**Selecting from crystals that contain aluminium by maximum zone-centre phonon frequency without LO shift**

Calculations with LDA in CP2K 2026.2, done for one candidate at a time, are used to find which of 13 crystals that contain aluminium has a maximum zone-centre phonon frequency without LO shift of 379.8 cm⁻¹, within 20.0 cm⁻¹. Earlier calculations give the following values of volume per atom for the candidates.

```
candidate      structure  volume per atom (Å³)
AlSb              P4/mmm                21.561
AlSbAsP             P3m1                26.177
Al3As2P             Imm2                21.516
Al4As3P             P3m1                21.722
AlGa2InBi2As2         Pm                27.542
Al3AsPN             P3m1                17.134
Al3Sb2As            Imm2                26.232
ScAl3C3         P6_3/mmc                11.089
ScAlAs2             P3m1                24.712
Al3Ga3SbAs5         P3m1                23.195
ScAlBi2O6          P-6m2                13.422
Y2ScAlO6           P-6m2                12.150
Al3P2N             I-4m2                16.071
```

In earlier results for crystals that contain aluminium, those with a larger volume per atom were mostly the ones with a lower maximum zone-centre phonon frequency without LO shift. This is used to pick the next candidate.

First comes Al3AsPN, whose maximum zone-centre phonon frequency without LO shift comes out as 675.7 cm⁻¹. With the value above the target, ScAlAs2 is tried next for its larger volume per atom of 24.712 Å³. The result is 330.7 cm⁻¹. Linear estimate from the last two results: a volume per atom of about 23.634 Å³. Nearest among those left is Al3Ga3SbAs5 with 23.195 Å³. Its result is 378.9 cm⁻¹. That is close enough to 379.8 cm⁻¹, so the search stops after three runs.